Target band gap among crystals that contain hafnium

Which of 15 crystals that contain hafnium has a band gap of 5.45 eV, within 0.20 eV? Band gap is calculated for one candidate at a time with HSE06 in VASP. The calculations use structures previously relaxed with PBEsol. Mean atomic mass of the candidates, known in advance:

| candidate | structure | mean atomic mass (u) |
|---|---|---|
| HfSiS | P4/nmm | 79.55 |
| MgHfN2 | I4_1/amd | 57.70 |
| HfSn3O8 | P-42m | 55.22 |
| HfTi2O6 | C2 | 41.14 |
| BaMgHfTiO6 | F-43m | 48.40 |
| KScHf2O6 | Amm2 | 53.70 |
| Sr2HfTiO6 | Amm2 | 49.76 |
| Zr3HfSe8 | P1 | 90.33 |
| HfGeO4 | I-4m2 | 52.52 |
| HfSnPb2O6 | P4/mmm | 80.76 |
| Hf2GeSnO8 | Cmm2 | 56.36 |
| ZrHf2SnO8 | Pm | 57.91 |
| Ba2Sc4ZrHfO12 | Pm | 45.81 |
| ZrHfO4 | I-4m2 | 55.62 |
| HfNbNO3 | P2_1 | 55.57 |

For crystals that contain hafnium, earlier results indicate that the band gap is mostly smaller where the mean atomic mass is higher. Candidates are selected accordingly. HfSn3O8 is calculated first. Result: 3.29 eV. Below target. A candidate with a lower mean atomic mass is taken: HfTi2O6, mean atomic mass = 41.14 u, giving 5.50 eV. The crystal sought has been found, after two runs.